Adjusting the biaxial strain in the (100) plane to reach a required density of InPS4 (I-4)

At which biaxial strain in the (100) plane does the density of InPS4 (I-4) come to 2.964 g/cm³, within 0.006 g/cm³? This was determined from MACE-MPA-0 calculations in MACE 0.3.16. Apart from -1.5, -0.75, 0, +0.75 and +1.5 %, no settings are accessible to the runs.

A first calculation was made at +0.75 %, giving 2.945 g/cm³. The value so far is too low. Since stretching a crystal usually lowers its density, the next run uses 0 %, which gives 2.976 g/cm³. No available setting reaches the target of 2.964 g/cm³ within tolerance. It is bracketed by the neighbouring settings 0 % and +0.75 %, of which 0 % is closer, with 2.976 g/cm³. From a straight line between the two results, the target would be met at about +0.29 %.